Sought is the biaxial strain in the (11-20) plane at which Si3Ge7 (R3m) has a mean nearest-neighbour distance of 2.440 Å (within 0.001 Å). Calculations with PBE in CP2K are used for this. Only the settings -0.5, 0, +0.5 and +1 % can be used for the runs.

A starting run at 0 % yields 2.435 Å. It is known that stretching a crystal usually moves its atoms apart. With the current value too low, the search was therefore moved to +1 %, which gave 2.446 Å.

Linear estimation from the last two runs points to about +0.45 %, so +0.5 % is used as the nearest setting. This yields 2.440 Å. This result is accepted, as it falls within the tolerance of the target. The search required three runs.